The aim of this part of the work was to locate the biaxial strain in the (0001) plane for which the minimum direct gap of Si5Ge (P3m1) equals 1.02 eV within a tolerance of 0.03 eV. The calculations were carried out with LDA (VWN) in FLEUR. Structural relaxation had been carried out separately with PBEsol before the properties were computed. Since runs are possible only at 0, +0.75, +1.5 and +2.25 %, the answer is restricted to these values.

Starting at 0 %, we obtain 1.33 eV. With the first run at the edge of the range giving too high a value, the search could continue in one direction only, and the run at +0.75 % then gave 1.20 eV. A straight line through the last two results reaches the target at about +1.79 %. The nearest available setting is +1.5 %, which gives 1.01 eV. This is close enough to the target of 1.02 eV to fall within the tolerance, which ended the search.